## The biaxial strain in the (0001) plane that brings La2O3 (P6/mmm) to a chosen strain normal to the plane

Which biaxial strain in the (0001) plane puts the strain normal to the plane of La2O3 (P6/mmm) at -0.6 %, allowing 0.1 % either way? Runs with PBE in CP2K provide the answer. The calculations could be run only at -2, -1, +1 and +2 %.

A first run at +1 % returns -0.3 %. The value stands too high at this point. Because a crystal that is stretched in a plane usually gets thinner across it, the right move is clear. The search goes to +2 %. There it finds -0.6 %. That is within the tolerance, so the search ends here.